Using Quantum ESPRESSO with vdW-DF3-opt1, volume per atom is calculated candidate by candidate to find which of 10 crystals of two elements reaches 13.9 Å³ within 0.5 Å³.

The table below lists the known mean atomic mass of every candidate.

| candidate | structure | mean atomic mass (u) |
|---|---|---|
| Nb5Mo3 | P4/mmm | 94.05 |
| AlAg7 | Fm-3m | 97.76 |
| Cu7Si | Fm-3m | 59.11 |
| WSi2 | Fddd | 80.00 |
| TaPd | R-3m | 143.69 |
| HfSe2 | CdI2 type | 112.14 |
| MgTe | NiAs type | 75.95 |
| MoP2 | Cmc2_1 | 52.63 |
| BN | P6_3/mmc | 12.41 |
| TiSi2 | Fddd | 34.68 |

Within crystals of two elements, previous results link a higher mean atomic mass mostly to a larger volume per atom. The next candidate is chosen with this in mind. For MgTe, the first candidate, the calculated volume per atom is 25.9 Å³. A lower mean atomic mass is needed, and BN (12.41 u) is calculated next, returning 8.8 Å³. From a straight line through the two latest points, the target lies near a mean atomic mass of 31.36 u. We calculate TiSi2, at 34.68 u, and obtain 14.0 Å³. This crystal is the one sought, and the search ends after three runs.